Substitution energy among indium-doped crystals that contain arsenic

Which of 14 indium-doped crystals that contain arsenic has a substitution energy of 0.38 eV, within 0.03 eV? Candidates are calculated one by one with MACE-MPA-0 in MACE 0.3.16. Change in volume per atom of the candidates, from earlier calculations:

```json
[
  {"candidate": "Al2AsP", "crystal structure": "R3m", "defect": "In-doped, cell of 28 atoms", "change in volume (%)": 1.67},
  {"candidate": "AlGaAsP", "crystal structure": "R3m", "defect": "In-doped, cell of 28 atoms", "change in volume (%)": 1.79},
  {"candidate": "ZnGa2SiAs4", "crystal structure": "I-42m", "defect": "In-doped, cell of 40 atoms", "change in volume (%)": 1.17},
  {"candidate": "CdGeAs2", "crystal structure": "I-42d", "defect": "In-doped, cell of 40 atoms", "change in volume (%)": 0.26},
  {"candidate": "Al3Ga3As4P2", "crystal structure": "P3m1", "defect": "In-doped, cell of 36 atoms", "change in volume (%)": 1.31},
  {"candidate": "CdSiAs2", "crystal structure": "I-42d", "defect": "In-doped, cell of 32 atoms", "change in volume (%)": -0.24},
  {"candidate": "CdSnAs2", "crystal structure": "R-3m", "defect": "In-doped, cell of 28 atoms", "change in volume (%)": -0.05},
  {"candidate": "Ni2BiAs", "crystal structure": "P-6m2", "defect": "In-doped, cell of 32 atoms", "change in volume (%)": -0.96},
  {"candidate": "KHgAs", "crystal structure": "P6_3/mmc", "defect": "In-doped, cell of 24 atoms", "change in volume (%)": 0.27},
  {"candidate": "BeCdGe2As4", "crystal structure": "I-4", "defect": "In-doped, cell of 40 atoms", "change in volume (%)": 0.23},
  {"candidate": "Ga2SbAs", "crystal structure": "P-4m2", "defect": "In-doped, cell of 32 atoms", "change in volume (%)": 1.43},
  {"candidate": "MgSnAs2", "crystal structure": "I-42d", "defect": "In-doped, cell of 32 atoms", "change in volume (%)": 0.45},
  {"candidate": "CdAs2", "crystal structure": "I4_122", "defect": "In-doped, cell of 24 atoms", "change in volume (%)": 0.35},
  {"candidate": "Ga6Sb2AsP3", "crystal structure": "C2", "defect": "In-doped, cell of 36 atoms", "change in volume (%)": 1.38}
]
```

Earlier results for indium-doped crystals that contain arsenic show that a larger change in volume per atom mostly comes with a higher substitution energy. This guides the choice of candidate.

Run 1, In-doped BeCdGe2As4: 0.07 eV. Result too low. Next candidate In-doped ZnGa2SiAs4, change in volume per atom 1.17 %, larger than before. Result 0.40 eV. Match found after two runs: this is the crystal that was sought.